Among 11 films with (100) faces, one with an ionisation energy of 5.382 eV, within 0.100 eV, is sought. Calculations use PBEsol in VASP, for one candidate at a time. Earlier calculations give the mean nearest-neighbour distance of each candidate. The table lists these values.

```
candidate         crystal structure    film  mean nearest-neighbour distance (Å)
In5As4P(100)                  I-4m2   6.4 Å                                 2.60
Cd2HgF6(100)                   Immm   7.7 Å                                 2.30
Al5As3P2(100)                 I-4m2   5.9 Å                                 2.39
SiGeSn2O8(100)                 Cmm2   9.6 Å                                 1.85
AlGa2In2As5(100)               Imm2   6.2 Å                                 2.50
In2CuPS2(100)                 I-4m2   8.0 Å                                 2.38
ZnSiO3(100)                    C2/m   5.9 Å                                 1.81
IrSbTe(100)                  Pca2_1   6.4 Å                                 2.58
ZnCd2SeS2(100)                 Imm2   6.1 Å                                 2.38
SnO2(100)                      Pbcn   9.5 Å                                 2.02
SrHfO3(100)                  I4/mcm  11.4 Å                                 2.11
```

Among films with (100) faces, earlier results link a larger mean nearest-neighbour distance to a lower ionisation energy in most cases. This guides the search. The search begins with IrSbTe(100), which gives an ionisation energy of 4.863 eV. Since the result is too low, AlGa2In2As5(100) comes next. Its mean nearest-neighbour distance of 2.50 Å is smaller. The calculation gives 4.917 eV. A linear estimate from the last two results points to a mean nearest-neighbour distance near 1.81 Å. The closest remaining candidate is ZnSiO3(100) (1.81 Å). Its result is 6.876 eV. Since the result is too high, Cd2HgF6(100) comes next. Its mean nearest-neighbour distance of 2.30 Å is larger. The calculation gives 7.419 eV. Cd2HgF6(100) does not follow the rule of thumb. Its result is further from the target. Other factors besides the mean nearest-neighbour distance must matter. We go on. Since the result is too high, Al5As3P2(100) comes next. Its mean nearest-neighbour distance of 2.39 Å is larger. The calculation gives 5.439 eV. This is the crystal that was sought.